# Search over strain along [0001] under uniaxial stress for a target mean nearest-neighbour distance in Mg2ZnO3 (P-3m1)

Using PET-OMat-S+D3(BJ) in UPET 0.3.1, we searched for the strain along [0001] under uniaxial stress that brings the mean nearest-neighbour distance of Mg2ZnO3 (P-3m1) to 2.1074 Å, with a tolerance of 0.0006 Å. The calculations could only be carried out at -1.6, -0.8, 0, +0.8 and +1.6 %, so the answer has to be read from these settings.

Our starting point was -1.6 %, where the calculation gave 2.1049 Å. Since stretching a crystal usually moves its atoms apart, and the value found so far was too low, the search shifted to 0 %, where the result was 2.1104 Å. A linear estimate from the latest two points places the target at roughly -0.87 %, and the run at the nearest setting, -0.8 %, returned 2.1075 Å. This lies within the tolerance, so the search ended here after three runs.

The table below lists all runs described so far, in the order in which they were made.

| strain (%) | mean nearest-neighbour distance (Å) |
|---|---|
| -1.6 | 2.1049 |
| 0 | 2.1104 |
| -0.8 | 2.1075 |